Consider 13 crystals that contain lead. Using r2SCAN in VASP, we calculate the band gap candidate by candidate until one reaches 1.5 eV within 0.1 eV. We start from structures that had already been relaxed with PBEsol.

Each candidate is listed below together with its mean atomic mass, which is known beforehand.

| candidate | structure | mean atomic mass (u) |
|---|---|---|
| Pb3As2O8 | C2 | 69.19 |
| Cs2SnPbI6 | P4/mmm | 135.31 |
| ZrTi2Pb3O9 | Pm | 63.50 |
| CdSn2Pb3TeSe5 | Cmmm | 124.49 |
| HfAl2PbO6 | I-42m | 53.56 |
| PbBiClO2 | Cmcm | 96.73 |
| CdPbSe2 | Pmn2_1 | 119.39 |
| Nb2Pb3O8 | C2 | 71.95 |
| CaZrTiPbO6 | Pmm2 | 48.24 |
| GaPb2SbO6 | P4/mmm | 70.19 |
| SrPbO2 | P4/mmm | 81.70 |
| RuSnPb2O6 | I4/m | 73.02 |
| Ti2SiPb3O9 | P4/mmm | 59.29 |

For crystals that contain lead, earlier results indicate that mean atomic mass and band gap mostly run against each other. A higher mean atomic mass tends to mean a smaller value of band gap, and we let this steer the search. First we calculate RuSnPb2O6 and obtain a band gap of 0.0 eV. This is too low, so we turn to a crystal with a lower mean atomic mass: CaZrTiPbO6, whose mean atomic mass is 48.24 u. It gives 2.7 eV. If the last two results are joined by a straight line, the target falls at a mean atomic mass of about 59.25 u. The remaining candidate closest to this is Ti2SiPb3O9, with 59.29 u, and we find 1.5 eV. With this result the search ends, since the crystal matches the target of 1.5 eV.